Here we look for a crystal with a maximum atomic spin moment of 3.0 μB, within 0.1 μB, among 9 films with (110) faces. One candidate at a time is calculated with LDA using VASP. As a preparation step, all crystal structures were relaxed with PBE. From earlier calculations we already know the density of states near the Fermi level of each candidate. The table lists them.

```
candidate      crystal structure                     film  DOS within 0.2 eV of the Fermi level (states/eV per atom)
MnCo2Ni(110)                Pmm2                    8.2 Å                                                        1.6
FeCoPd2(110)                Pmmm                    8.7 Å                                                        1.1
FeCo(110)              CsCl type                   12.1 Å                                                        0.8
Fe2NiRu(110)              P4/mmm                    8.4 Å                                                        1.7
CoSi(110)                      –  10 Å, Co at the surface                                                        0.8
TiCrN2(110)               P4/mmm                    8.4 Å                                                        0.6
Fe3Si(110)                 Fm-3m                    9.9 Å                                                        1.0
ScTaFeCo(110)               P4mm                    8.7 Å                                                        0.8
CoNiSi2(110)                Pmm2                    6.6 Å                                                        0.6
```

Since earlier results for films with (110) faces show that a higher density of states near the Fermi level mostly comes with a larger maximum atomic spin moment, the density of states near the Fermi level gives us a hint about where to look.

To start, we calculate Fe3Si(110) and obtain 2.5 μB. Because the result is too low, we choose FeCoPd2(110), whose density of states near the Fermi level of 1.1 states/eV per atom is higher. Its result is 3.0 μB. This crystal matches the target, which ends the search after two runs.